## Finding a target bulk modulus among crystals of space group I4/mmm

Our goal is a bulk modulus of 169.04 GPa, within 8.00 GPa, among 14 crystals of space group I4/mmm. We run PET-OMat-S in UPET on one candidate at a time. Here are the mean nearest-neighbour distances of the candidates, all from earlier calculations.

| candidate | mean nearest-neighbour distance (Å) |
|---|---|
| Hf5TiCr2N8 | 2.1627 |
| BaPt2B2 | 2.4356 |
| Ti2Nb3N5 | 2.1541 |
| CoSi2 | 2.3646 |
| Sn5Te4S | 3.0608 |
| HgPb4Se5 | 3.0062 |
| FeCo8 | 2.4593 |
| Ga2Fe9Si | 2.4542 |
| Pd5Pt3 | 2.7887 |
| Ti4CN2 | 2.0843 |
| Pt8Si3Ge | 2.4921 |
| Mg4Cd2P2ICl5 | 2.6057 |
| Ba2CaN2 | 2.4289 |
| MnFe2Pt5 | 2.7370 |

We can use a trend from earlier results here. For crystals of space group I4/mmm, those with a larger mean nearest-neighbour distance mostly have a lower bulk modulus.

Our first candidate, BaPt2B2, gives a bulk modulus of 101.38 GPa.

We are below the target. The next crystal, Hf5TiCr2N8, has a smaller mean nearest-neighbour distance (2.1627 Å) and gives 248.24 GPa.

The last two results give a linear estimate of about 2.3099 Å for the mean nearest-neighbour distance. Of the crystals still left, CoSi2 is closest at 2.3646 Å. Its result is 167.18 GPa.

Its value is close enough to 169.04 GPa, which makes it the crystal we wanted. The search took three runs.